## Screening of crystals that contain nitrogen for a set volume per atom

Which of 16 crystals that contain nitrogen has a volume per atom of 24.7 Å³, within 0.6 Å³? The volume per atom is calculated with r2SCAN in the unnamed code, one candidate at a time.

The table lists the mean atomic mass of each candidate, which is already known.

| candidate | mean atomic mass (u) |
|---|---|
| AlGa2N3 (I4/mmm) | 35 |
| GaAl3N4 (P3m1) | 26 |
| AsN (CsCl type) | 44 |
| P3N5 (C2/c) | 20 |
| Sr3BiN (Pm-3m) | 97 |
| Ga3AlN4 (P-4m2) | 37 |
| La2AsN (P4/mmm) | 92 |
| GaN (NiAs type) | 42 |
| Ga4PN3 (I-42m) | 44 |
| VN2 (I4/mcm) | 26 |
| Y3AlN4 (Pm) | 44 |
| GaN (P6_3/mmc) | 42 |
| GaAl3N4 (Cm) | 26 |
| ScAl7N8 (P3m1) | 22 |
| GaAl3N4 (Pm) | 26 |
| LuScN2 (P4/mmm) | 62 |

Guiding the choice here is a trend from earlier results for crystals that contain nitrogen, in which a higher mean atomic mass mostly comes with a larger volume per atom. For the first candidate, Sr3BiN, the result is 28.5 Å³. LuScN2 follows, as its mean atomic mass of 62 u is lower and the last result was too high. The result is 12.4 Å³. Drawing a straight line through the last two results points to a mean atomic mass of about 89 u. La2AsN, with 92 u, is nearest among those left and gives 24.7 Å³. Here the result falls within the tolerance, identifying this crystal as the one looked for.